At which biaxial strain in the (0001) plane does the density of InCuO2 (R-3m) come to 6.04 g/cm³, within 0.02 g/cm³? Calculations with PBE, performed in VASP, are used to answer this. Calculations are available only at the following settings: -2, -1, 0, +1 and +2 %.

The search begins at 0 %, which gives 6.12 g/cm³. At this stage the result is too high. It is known that stretching a crystal usually lowers its density. The search therefore moves to +2 %, where the value is 5.95 g/cm³. From a straight line through the previous two points, the target should be reached at roughly +0.9 %. The next run, at +1 %, gives 6.03 g/cm³. This meets the tolerance, and the search is complete after three runs.